The target was a band gap of 0.542 eV, within 0.100 eV, among 11 crystals that contain antimony. Each candidate was calculated separately with HSE06@PBE in GPAW. Structural relaxation had been carried out earlier with a different method, PBEsol. For all candidates, the mean atomic mass had been known in advance:

```
candidate    structure  mean atomic mass (u)
Al2GaSbP2         Imm2                  51.2
B4SbAsP2          Pmm2                  37.7
Cs2LiSbCl6       Fm-3m                  60.7
Ga4SbAs2P3          Cm                  64.3
Cs2LiSbI6        Fm-3m                 115.6
Sb4Te3Se3           C2                 110.7
Na6BiSbO8           P2                  37.3
LiSbSe2             Cm                  71.7
Al2In4SbP5          Pm                  65.8
KSnSb           P6_3mc                  93.2
Al7GaSb4As4         Cm                  65.3
```

In earlier results for crystals that contain antimony, those with a higher mean atomic mass had mostly shown a smaller band gap. The candidates were selected on this basis.

Calculation began with KSnSb, whose band gap came out at 0.698 eV. The value lay above the target. Sb4Te3Se3, with a higher mean atomic mass of 110.7 u, was calculated next and gave 0.476 eV. The result matched the target of 0.542 eV within the tolerance, so this crystal was the one sought.